The task is to find the biaxial strain in the (001) plane at which the density of states near the Fermi level of Fe3OsB4 (Pm) reaches 0.68 states/eV per atom, within 0.01 states/eV per atom. PBE calculations in GPAW 26.7.0 provide the answer. The available runs cover -1, 0, +1 and +2 % and no settings in between.

The first run, at 0 %, gives 0.71 states/eV per atom. Too high. Since one point does not fix the direction, a second run at +2 % follows and yields 0.77 states/eV per atom. The linear estimate from the last two runs puts the target near -1.0 %. We run the closest setting, -1 %, and get 0.68 states/eV per atom. The result lies within the tolerance, which ends the search after three runs.